Which of 9 crystals of space group Fm-3m has a band gap of 3.12 eV, within 0.10 eV? The band gap is calculated for one candidate at a time with LDA in GPAW 26.7.0. Known from earlier work, the mean nearest-neighbour distance of each candidate is shown below.

```
candidate  mean nearest-neighbour distance (Å)
TaW3                                    2.7328
Ba2FeI6                                 2.8185
Sr2HfGeO6                               2.0730
NaLaSn2O6                               2.1546
Cu3Sb                                   2.6261
Ca2NbAlO6                               2.0278
Rb2TeCl6                                2.7295
Cd6Mo                                   2.9123
TiTaRh6                                 2.6881
```

Previous work on crystals of space group Fm-3m shows that their mean nearest-neighbour distances and band gaps mostly move in opposite directions, which guides the selection. For Ba2FeI6, calculated first, the result is 0.39 eV. The last value is too low. A smaller mean nearest-neighbour distance points to NaLaSn2O6, at 2.1546 Å, which gives 2.08 eV. Since the value falls short of the target, Ca2NbAlO6 follows, with a smaller mean nearest-neighbour distance of 2.0278 Å. It yields 3.10 eV. That settles the search: this crystal is the one wanted.